Target: a density of states near the Fermi level of 0.441 states/eV per atom, within 0.020 states/eV per atom. Candidates: 11 crystals that contain strontium. Each is calculated in turn with PBE in CP2K 2026.2.

Each candidate's volume per atom is already known from earlier calculations, as listed below.

```
candidate           volume per atom (Å³)
Sr2NbRuO6 (C2/m)                   12.98
KSrNbWO6 (F-43m)                   12.95
SrTiSi2 (Pmc2_1)                   22.60
SrLi2Si2 (I4/mmm)                  21.22
SrIn4 (I4/mmm)                     30.80
SrAlGe (P-6m2)                     26.24
Sr2TiTaO6 (P4/mmm)                 12.86
SrCo2As2 (I4/mmm)                  18.62
SrGe2 (P6/mmm)                     27.19
SrNbTlWO6 (F-43m)                  13.24
BaSrZrNbO6 (F-43m)                 14.46
```

Earlier results for crystals that contain strontium suggest that a larger volume per atom usually comes with a higher density of states near the Fermi level. The search uses this.

For SrNbTlWO6, the first candidate, the density of states near the Fermi level comes out as 0.249 states/eV per atom. The result falls short of the target, so a crystal with a larger volume per atom follows. SrLi2Si2, with 21.22 Å³, gives 0.380 states/eV per atom. By a straight line through the two latest results, the target lies near a volume per atom of 24.94 Å³. SrAlGe, at 26.24 Å³, is nearest and gives 0.410 states/eV per atom. Too low. Next comes SrGe2, with a larger volume per atom of 27.19 Å³. Result: 0.431 states/eV per atom. A match. Search finished after four runs.